We look for the share of As replaced by P that gives GaAlAs2 (P-4m2) a longitudinal speed of sound of 5.03 km/s, to within 0.05 km/s, using GFN1-xTB in tblite. We can run the calculations only at 0, 25, 50 and 75 %.

We start at 50 % and get 5.41 km/s.

Above target, direction unknown. Second run at 0 %: 4.73 km/s.

Drawing a straight line through the last two points puts the target near 22 %. At 25 %, the nearest option, we obtain 5.05 km/s.

That is within the tolerance. The search takes three runs in total.